The mean nearest-neighbour distance of 11 crystals that contain scandium is calculated one by one with vdW-DF-cx in VASP until one comes to 2.087 Å within 0.030 Å.

The candidates and their mean atomic masses, known in advance:

| candidate | structure | mean atomic mass (u) |
|---|---|---|
| ScGaN2 | P3m1 | 35.7 |
| Sc2Al2InN5 | C2/m | 32.9 |
| Sc4AlInN6 | Cmmm | 33.8 |
| ScCu3 | I4/mmm | 58.9 |
| ScAuSe2 | R-3m | 100.0 |
| ScBi | rock salt | 127.0 |
| Sc2InN3 | I4/mmm | 41.1 |
| ScAuTe2 | R-3m | 124.3 |
| Y2Sc2InN5 | C2/m | 45.3 |
| ScZn2Au | Heusler | 93.2 |
| Sc2AlN3 | I4/mmm | 26.5 |

The candidates are crystals that contain scandium. Earlier results for crystals that contain scandium indicate that a higher mean atomic mass mostly comes with a larger mean nearest-neighbour distance, and this guides which candidate is tried. ScBi comes first and gives 2.978 Å. The result exceeds the target. Next is Sc2AlN3, whose mean atomic mass is lower at 26.5 u, and it gives 2.098 Å. The value lies within the tolerance, so this crystal is the answer to the search.